Among 13 crystals of three elements, we look for one with a band gap of 1.506 eV, to within 0.100 eV. Candidates are calculated one after another with RPBE+D3 in VASP. Previous calculations provide the mean nearest-neighbour distance of all candidates. They are collected in the following table.

```
candidate                  mean nearest-neighbour distance (Å)
In2SbAs (P-4m2)                                           2.74
Cd3HgS4 (P-43m)                                           2.56
Si2GeC (R3m)                                              2.05
SrSnO3 (cubic perovskite)                                 2.23
Bi2SeS2 (P2/m)                                            2.82
MgZn2O3 (I-4m2)                                           2.00
Si3GeO8 (Immm)                                            1.79
LaAlO3 (cubic perovskite)                                 2.06
GaAlAs2 (R3m)                                             2.47
GaBP2 (P-4m2)                                             2.12
InB3Sb4 (P-43m)                                           2.41
SiGeO4 (C2)                                               1.70
InAlSb2 (Pmn2_1)                                          2.72
```

For crystals of three elements, earlier results indicate that the band gap is mostly smaller where the mean nearest-neighbour distance is larger. The choice of candidates follows this trend.

The search begins with Cd3HgS4, which gives 0.813 eV.

Too low. Next is a crystal with a smaller mean nearest-neighbour distance, namely InB3Sb4 (2.41 Å), which gives 0.000 eV.

Contrary to the rule of thumb, InB3Sb4 lies further from the target. Hence the mean nearest-neighbour distance does not decide alone, and the search goes on. To raise the result, MgZn2O3 is taken next, with a smaller mean nearest-neighbour distance of 2.00 Å. It gives 1.476 eV.

This crystal meets the target 1.506 eV within the tolerance, so it is the one sought. The search ends after three runs.